Matching a target transverse speed of sound within a set of crystals of space group P2

Which of 9 crystals of space group P2 has a transverse speed of sound of 1.85 km/s, within 0.04 km/s? Candidates are calculated one after another with CHGNet 0.3.0, run in the chgnet package.

Known volume per atom of the candidates, from previous calculations:

```
candidate  volume per atom (Å³)
MgZnTe2O8                11.521
Hf2TiTaO8                13.473
Hf2TiNbO8                13.466
Hf2SiPbO8                11.599
ZnCdW2O8                 12.445
NbIn2SbO8                12.618
Hf2TiMoO8                13.389
MgCdW2O8                 12.415
GaCuW2O8                 11.289
```

The choice was guided by earlier results for crystals of space group P2: where the volume per atom is larger, the transverse speed of sound is mostly lower.

First candidate: MgZnTe2O8. Result: 2.85 km/s. The value lies above the target. A larger volume per atom is therefore sought, and Hf2TiTaO8, at 13.473 Å³, gives 1.88 km/s. The search is complete after two runs: Hf2TiTaO8 gives 1.88 km/s.